Screening crystals of three elements for a target density

The target is a density of 7.913 g/cm³, within 0.200 g/cm³, among 12 crystals of three elements. The density is obtained for one candidate at a time from PBEsol calculations in VASP.

The known mean atomic masses of the candidates are listed in the table below.

```
candidate,structure,mean atomic mass (u)
NiPd2Pt2,Cm,132.34
ZnCdO2,Cm,52.45
Cr3CN2,P-3m1,32.67
MgZn3S4,P3m1,43.59
Cr2SbAs,Pmn2_1,75.17
NbMo2Se4,C2/m,85.81
ZrIrSi,Pnma,103.84
TiMoSi2,P2_1/m,50.00
ZrSiN2,P4/mmm,36.83
Cd2HgTe3,Cmc2_1,134.70
Hf2MnAs2,Cm,112.35
Mn2NiPt,P4/mmm,90.91
```

Among crystals of three elements, a higher mean atomic mass has mostly gone with a higher density in earlier results, and the search makes use of this. The first crystal calculated is Mn2NiPt, with the result 11.552 g/cm³. As the value exceeds the target, the next candidate is chosen with a lower mean atomic mass. This is ZnCdO2 (52.45 u), which yields 6.275 g/cm³. A straight line through the last two results puts the target at a mean atomic mass of about 64.39 u. Of those left, Cr2SbAs comes nearest (75.17 u), and it gives 7.372 g/cm³. A straight line through the last two results puts the target at a mean atomic mass of about 86.37 u. Of the remaining candidates, NbMo2Se4 comes nearest (85.81 u), and it gives 7.787 g/cm³. This crystal is therefore the one sought, and the search ends.